We want the mean nearest-neighbour distance of VW3Se3S5 (P3m1) at 2.4459 Å, within 0.0010 Å. Calculations with rev-vdW-DF2 in VASP 6.6.1 tell us which biaxial strain in the (0001) plane achieves this. The answer has to come from a fixed set of settings, because runs are possible only at 0, +1, +2 and +3 %.

A first calculation at 0 % gives 2.4433 Å.

So far the result is too low. We know that stretching a crystal usually moves its atoms apart. This points us to +1 %, and the run there gives 2.4503 Å.

We find no setting within the tolerance. The results for 0 % and +1 % enclose the target, 2.4459 Å, and 0 % lies closest at 2.4433 Å. Drawing a straight line between the two, we estimate the target at about +0.4 %.